This search determines the thickness of a film with (110) faces that brings the ionisation energy of GaP (zinc blende) to 5.357 eV, within 0.010 eV. Calculations use PBE and are performed in Quantum ESPRESSO. The geometries are those obtained from an earlier relaxation with PBEsol. Runs are available only at the following settings: 3.9, 7.7, 11.6 and 15.4 Å.

The initial calculation at 15.4 Å yields 5.293 eV. Run 1 was made at an extreme setting, and its result was too low. The search therefore continues on one side only, with 7.7 Å. Result: 5.354 eV. This is within the tolerance, and the search ends.